The aim was to find the biaxial strain in the (0001) plane that brings the mean nearest-neighbour distance of CdGe2I6 (P-3m1) to 3.076 Å, within a tolerance of 0.001 Å, on the basis of rev-vdW-DF2 calculations carried out in CP2K 2026.2. Runs can be carried out only at 0, +1, +2 and +3 %, with no intermediate settings.

At +1 %, the initial run returns 3.066 Å. It is known that stretching a crystal usually moves its atoms apart. As the value reached so far is too low, the search moves to the side this points to, where +2 % gives 3.076 Å. Since this is within the tolerance, the search is complete after two runs.